This search looks among 12 crystals that contain tantalum for a maximum zone-centre phonon frequency without LO shift of 897 cm⁻¹, within 20 cm⁻¹, calculating one candidate at a time with SevenNet-l3i5 in SevenNet 0.13.0. The table lists the mean atomic mass of each candidate, which is already known.

| candidate | mean atomic mass (u) |
|---|---|
| TaNbC2 (P4/mmm) | 74.47 |
| Ta2AlRu3 (P4/mmm) | 115.35 |
| LiTaO3 (R-3c) | 47.18 |
| Ta3Nb (Cmmm) | 158.94 |
| CaTaNO2 (P4mm) | 53.41 |
| ZrHfTa2O8 (P-4m2) | 63.30 |
| BaSrYTaO6 (F-43m) | 59.08 |
| Ta3Co3SiGe2 (P-6) | 99.22 |
| TaRuPb2O6 (P4/mmm) | 79.24 |
| TaNbN (P3m1) | 95.95 |
| CsLiTa2O6 (P4/mmm) | 59.77 |
| TaPb2BiO6 (I4/m) | 90.03 |

Earlier results for crystals that contain tantalum show that those with a higher mean atomic mass mostly have a lower maximum zone-centre phonon frequency without LO shift, and this guides the choice.

The search begins with TaNbC2, which gives 528 cm⁻¹.

LiTaO3 follows, as its mean atomic mass of 47.18 u is lower and the last result was too low. The result is 887 cm⁻¹.

With the target of 897 cm⁻¹ met within the tolerance, this crystal is the one that was looked for.